Searching among crystals of three elements for a given net spin moment per atom

This search runs through 14 crystals of three elements to find a net spin moment per atom of 0.77 μB, allowing 0.05 μB. Calculations with rSCAN in VASP are done for one crystal at a time. The geometries come from an earlier relaxation with PBEsol. Earlier calculations provide the following density of states near the Fermi level for the candidates.

```
candidate	structure	DOS within 0.2 eV of the Fermi level (states/eV per atom)
LaMn2Ge2	I4/mmm	0.77
VCo2Sn	Heusler	0.81
Al2CoIr	P4/mmm	0.20
CrAs2O6	P-31m	0.33
ZrCo2Sn	Heusler	0.19
EuAgSb	P6_3/mmc	1.04
HfCo2Sn	Heusler	0.18
InCoNi	P3m1	0.66
TiCo2Sn	Heusler	0.22
RuWO5	I4mm	0.36
TiFeO3	R3c	0.14
FeCuSi2	Pmn2_1	0.18
Co2RhRu	P3m1	1.00
Fe2Ni2Pt	I4mm	0.64
```

Previous results for crystals of three elements relate the two properties. Those with a higher density of states near the Fermi level mostly have a larger net spin moment per atom, and this directs the choice.

The search starts with TiCo2Sn, which gives 0.50 μB.

To raise the value, a candidate with a higher density of states near the Fermi level is taken: RuWO5, at 0.36 states/eV per atom. The result is 0.22 μB.

Contrary to the expected tendency, RuWO5 lies further from the target than before. The density of states near the Fermi level alone does not decide the outcome, and the search goes on. A value below the target calls for a higher density of states near the Fermi level. The choice is InCoNi, whose density of states near the Fermi level is 0.66 states/eV per atom, and its result is 0.56 μB.

A straight line through the two most recent points reaches the target at a density of states near the Fermi level of roughly 0.85 states/eV per atom. The nearest candidate left is VCo2Sn, at 0.81 states/eV per atom, and its result is 0.75 μB.

The result matches the target of 0.77 μB within the tolerance. This crystal is the one looked for.